The aim is to find the thickness of a hydrogen-capped film with (110) faces at which SiC (zinc blende) has a band gap of 2.35 eV, within 0.04 eV. Method: PBEsol in GPAW. The available settings are 6.2, 9.3, 12.3 and 15.4 Å, and no others can be run.

First run: 9.3 Å, result 1.90 eV. The value is below the target. With one run the direction is unknown, so a second run follows at 12.3 Å. It gives 1.69 eV. That step made things worse. At 6.2 Å, on the opposite side, the result is 2.33 eV. That result is close enough to 2.35 eV. The search stops after three runs.